The task is to find the biaxial strain in the (0001) plane at which the band gap of SrCeO3 (P3m1) reaches 1.82 eV, within 0.01 eV. We answer it with PBE calculations in VASP. Here the available settings are 0, +0.8, +1.6 and +2.4 %, and results exist for no others.

Starting at 0 %, the result is 1.86 eV. We started at one end of the available settings, and the value there is too high. Only the settings on the opposite side can help, so the next run uses +0.8 % and yields 1.83 eV. This meets the target of 1.82 eV within the tolerance, which ends the search.